**Which biaxial strain in the (0001) plane gives ZnSiN2 (P3m1) the maximum zone-centre phonon frequency without LO shift we want?**

For ZnSiN2 (P3m1), which biaxial strain in the (0001) plane gives a maximum zone-centre phonon frequency without LO shift of 975 cm⁻¹, within 1 cm⁻¹? I find out by running PBEsol calculations in SIESTA 5.4.2. You can choose among 0, +0.75, +1.5 and +2.25 %, since these are the settings at which runs can be done.

Starting at 0 %, I obtain 1003 cm⁻¹.
Too high on the first run, at a setting that cannot be pushed further: so the remaining candidates all lie on one side. The next run uses +1.5 % and gives 984 cm⁻¹.
The linear estimate from the last two runs is about +2.21 %. I use +2.25 %, the nearest available setting, which gives 975 cm⁻¹.
This is within the tolerance of the target, so I stop here after three runs.